We look for a crystal among 10 crystals of space group P1 with an effective hole mass of 1.08 mₑ, to within 0.10 mₑ. Each candidate is calculated separately, using GLLB-SC in GPAW. Before these calculations, the structures had been relaxed with PBE.

Earlier calculations give the band gap of each candidate, listed in the table below.

| candidate | band gap (eV) |
|---|---|
| GeSnSb4Te8 | 0.4 |
| HfSiGe2N4O2 | 4.9 |
| Mg3ZnSi4N8 | 5.7 |
| MgZnGeSnN4 | 2.4 |
| TiSi2GeN4O2 | 4.5 |
| MgZn3Si4N8 | 5.1 |
| Li3TaTe4O12 | 4.9 |
| MgZnSiGeN4 | 4.5 |
| GeSnSb4Se8 | 0.3 |
| GaBiSb2Se6 | 2.2 |

Earlier results for crystals of space group P1 show that those with a larger band gap mostly have a larger effective hole mass. This guides which candidate to try next. First up is Mg3ZnSi4N8, with a result of 1.46 mₑ. Too high, so we choose a smaller band gap. The next candidate is MgZn3Si4N8 (5.1 eV), which gives 1.30 mₑ. That is too high, so the next candidate has a smaller band gap: HfSiGe2N4O2, with 4.9 eV. It gives 4.19 mₑ. Here the rule of thumb fails: the result for HfSiGe2N4O2 lies further from the target. The band gap is only part of the picture, and the search continues. Since the value is too high, we pick GeSnSb4Te8, whose band gap is smaller at 0.4 eV. The calculation gives 0.14 mₑ. Too low, so we choose a larger band gap. The next candidate is GaBiSb2Se6 (2.2 eV), which gives 1.08 mₑ. That settles it after five runs: this crystal is the one we were looking for.